Matching a target density of states near the Fermi level within a set of films that contain cobalt

Sought: which of 9 films that contain cobalt has a density of states near the Fermi level of 1.20 states/eV per atom, within 0.03 states/eV per atom. The density of states near the Fermi level is calculated with PBEsol in GPAW 26.7.0, one candidate at a time. Values of mean nearest-neighbour distance from earlier calculations are given for each candidate in the table below.

```
candidate        crystal structure                    film  mean nearest-neighbour distance (Å)
CoPdSn2(10-10)               P-3m1                  10.2 Å                               2.5526
CoNiSiGe(001)               P2_1/m                   5.8 Å                               2.2843
CoNi(11-20)                   R-3m                   4.9 Å                               2.3670
FeCoPd(110)                   I4mm                   7.8 Å                               2.4057
CoMoSi(110)           half-Heusler                   5.8 Å                               2.3115
AlCoPtIr(110)                    –  8 Å, Pt at the surface                               2.4950
CoMoGe2(100)                  P2_1                   4.8 Å                               2.4370
Fe2Co3Si4(111)                   –  9 Å, Fe at the surface                               2.2766
Co2NiSi6(11-20)              P-3m1                   7.5 Å                               2.2946
```

Among films that contain cobalt, a larger mean nearest-neighbour distance has mostly gone with a higher density of states near the Fermi level in earlier results. The choice is guided by this.

CoNiSiGe(001) is calculated first. Its density of states near the Fermi level comes out as 0.57 states/eV per atom. To bring the result up, AlCoPtIr(110) is calculated next, with a larger mean nearest-neighbour distance of 2.4950 Å. It gives 1.21 states/eV per atom. This crystal is the one sought, and the search ends.